For Al2In2SbP3 (Amm2), we search for the share of P replaced by As that gives a lattice parameter a of 4.179 Å within 0.005 Å, using r2SCAN in VASP. The data set contains runs at 0, 33.3, 66.7 and 100 % only.

At 66.7 %, the first calculation yields 4.207 Å. The result exceeds the target. To learn which way to move, we add a run at 100 % and get 4.255 Å.

The last two runs, joined by a straight line, point to about 47 %. The closest available setting, 33.3 %, gives 4.177 Å. The target, 4.179 Å, is reached within the tolerance, and the search stops.